**Screening of crystals that contain caesium by volume per atom**

The aim was to find which of 14 crystals that contain caesium had a volume per atom of 25.8 Å³, within 1.0 Å³. The volume per atom was calculated for one candidate at a time with PBE in CP2K.

The mean atomic mass of each candidate was already known and is listed below.

| candidate | structure | mean atomic mass (u) |
|---|---|---|
| Cs2SrPbF6 | Fm-3m | 67.5 |
| CsCuCl3 | cubic perovskite | 60.6 |
| Cs2SnPbBr6 | P4/mmm | 107.1 |
| Cs2KScI6 | Fm-3m | 111.1 |
| CsGeBr3 | cubic perovskite | 89.1 |
| CsPbIBr2 | Pmmm | 125.4 |
| CsAu3PCl | P3m1 | 131.7 |
| CsRbICl | R3m | 95.2 |
| CsPt2Se3 | R-3m | 126.7 |
| CsGeI2Cl | Pmmm | 99.0 |
| Cs2LiPb3I9 | P-3m1 | 135.8 |
| Cs2TeCl6 | Fm-3m | 67.3 |
| CsTlPb2F6 | R3 | 86.6 |
| CsMnI3 | P6_3/mmc | 113.7 |

Among crystals that contain caesium, earlier results had shown that the volume per atom was mostly larger where the mean atomic mass was higher. The candidates were picked with this in mind. The calculation for CsPbIBr2, taken first, gave 46.8 Å³. The value was above the target. A lower mean atomic mass was needed, and Cs2TeCl6, at 67.3 u, gave 35.3 Å³. This was too high, so a crystal with a lower mean atomic mass came next: CsCuCl3, whose mean atomic mass was 60.6 u. It gave 25.2 Å³. This one fell within the tolerance and was taken as the result of the search for 25.8 Å³.